Selecting among crystals that contain selenium by longitudinal speed of sound

Which of 10 crystals that contain selenium reaches a longitudinal speed of sound of 4.51 km/s, within 0.06 km/s? Candidates are calculated one after another with Stillinger-Weber in LAMMPS. The candidates and their mean nearest-neighbour distances, from earlier calculations:

\begin{tabular}{lr}
\hline
candidate & mean nearest-neighbour distance (Å) \\
\hline
Zn4HgTeSe4 (Imm2) & 2.50 \\
Cd2Hg5Se7 (R3m) & 2.63 \\
Zn3Hg3Se5S (P3m1) & 2.50 \\
Zn3CdHg2Se3S3 (Cm) & 2.46 \\
Zn4TeSe2S (Cm) & 2.43 \\
ZnCd2HgSe4 (Cm) & 2.54 \\
Cd4HgTe2Se3 (Cm) & 2.66 \\
Zn2SeS (P3m1) & 2.38 \\
Zn3HgSe2S2 (Pmm2) & 2.41 \\
Cd5HgTe3Se3 (Cm) & 2.67 \\
\hline
\end{tabular}

The choice is guided by earlier results for crystals that contain selenium: where the mean nearest-neighbour distance is larger, the longitudinal speed of sound is mostly lower.

The first candidate is Cd5HgTe3Se3, with a longitudinal speed of sound of 3.53 km/s.

To raise the value, Zn4HgTeSe4 (mean nearest-neighbour distance 2.50 Å, so smaller) is tried: 4.15 km/s.

A straight-line estimate gives a mean nearest-neighbour distance of about 2.40 Å. Of the remaining candidates, Zn3HgSe2S2 at 2.41 Å is nearest. Result: 4.50 km/s.

The target is met by Zn3HgSe2S2: 4.50 km/s.